Calculations with PBEsol in VASP are used to find the biaxial strain in the (001) plane at which the minimum direct gap of AlGaInN3 (Cm) equals 1.03 eV within 0.01 eV. The available settings are -1.5, 0, +1.5 and +3 %. No other setting can be run.

The first run, at 0 %, gives 1.16 eV. That lies above the target. To find the direction, a second run is made at -1.5 %, and it gives 1.18 eV. That moved away from the target. The next run is on the other side, at +3 %, and gives 1.03 eV. At +3 %, the value of 1.03 eV meets the target of 1.03 eV, after three runs in all.

For reference, the runs described so far are listed below in the order of their execution.

<table>
<tr><th>strain (%)</th><th>minimum direct gap (eV)</th></tr>
<tr><td>0</td><td>1.16</td></tr>
<tr><td>-1.5</td><td>1.18</td></tr>
<tr><td>3</td><td>1.03</td></tr>
</table>